Runs with PBEsol in the unnamed code determine at which biaxial strain in the (0001) plane the density of GeO2 (P3_121) comes to 4.302 g/cm³, within 0.020 g/cm³. Runs can be made at -3, -1.5, 0, +1.5 and +3 % and at no other settings.

We start at +1.5 % and obtain 4.150 g/cm³. The value so far is too low. Since stretching a crystal usually lowers its density, the next setting is 0 %, which gives 4.246 g/cm³. The last two runs, joined by a straight line, point to about −0.9 %. The nearest setting, −1.5 %, gives 4.347 g/cm³. The target of 4.302 g/cm³ lies between the results for −1.5 % and 0 %, which are neighbouring settings, yet neither result is within tolerance. The search ends without a match. The nearest result, 4.347 g/cm³, comes from −1.5 %. Linear interpolation places the target at about −0.8 %.